Which share of S replaced by Se gives BaS (rock salt) a density of 5.076 g/cm³, within 0.030 g/cm³? We find out by calculation with PBEsol in Quantum ESPRESSO 7.5. Runs are available only at 0, 25, 50, 75 and 100 %.

We begin at 25 %. The result is 4.589 g/cm³. This value is too low. One run does not show which way to go. So a second run is made at 75 %, and it gives 4.930 g/cm³. The last two runs define a straight line. That line hits the target at roughly 96 %. The run at 100 %, the nearest setting, gives 5.092 g/cm³. This falls within the tolerance. No further runs are needed.